Finding the biaxial strain in the (11-20) plane that gives Gd2O3 (P-3m1) a target in-plane stress

The target is an in-plane stress of −3.0 GPa for Gd2O3 (P-3m1), with a tolerance of 0.3 GPa. We vary the biaxial strain in the (11-20) plane and compute each setting with PET-OMat-S in UPET. The setup permits runs at -1.6, -0.8, +0.8 and +1.6 %. No intermediate or further settings enter the calculation.

Starting at +1.6 %, we find 2.7 GPa.

The current value is too high. Since more stretching needs more tensile stress, the search moves to −0.8 %, which gives −1.4 GPa.

Drawing a straight line through the last two results, we expect the target at about −1.74 %. The run at −1.6 %, the nearest setting, yields −2.8 GPa.

With this result inside the tolerance around the target of −3.0 GPa, the search concludes after three runs.